Tuning the density of Ba2TiSnO6 (P4/mmm) by varying the strain along [001] under uniaxial stress

At which strain along [001] under uniaxial stress does the density of Ba2TiSnO6 (P4/mmm) reach 6.544 g/cm³, within 0.008 g/cm³? Answered by PBE calculations in VASP. Choice of setting is restricted to -2.4, -1.2, 0, +1.2 and +2.4 %.

Run 1, at 0 %, gives 6.471 g/cm³.

So far the value is too low. It is known that stretching a crystal usually lowers its density, so the next run uses -1.2 % and gives 6.510 g/cm³.

A straight line through the last two runs reaches the target near -2.2 %. The nearest available setting is -2.4 %, which gives 6.548 g/cm³.

This is within tolerance, and the search ends after three runs.